For Ge2SeS (single layer), we searched for the strain along the line at right angles to a shortest lattice vector under uniaxial stress that brings the band gap to 1.444 eV, allowing a deviation of 0.001 eV, using HSE06@PBE as implemented in GPAW. All structures were taken from an earlier relaxation with PBEsol. Runs are available at 0, +0.5, +1 and +2 % and at no other settings.

A first run at 0 % returns 1.532 eV. Because the first run was already at a limit of the range and came out too high, the remaining choices all fall on one side. +1 % was next in line and produced 1.441 eV.

The target lies between the results at 0 % and +1 %, so we ran next at +0.5 %, between the two. It gives 1.444 eV. This is within the tolerance of the target value, so the search ends here after three runs.

For reference, every run discussed so far is collected below in the order it was made.

| strain (%) | band gap (eV) |
|---|---|
| 0 | 1.532 |
| 1 | 1.441 |
| 0.5 | 1.444 |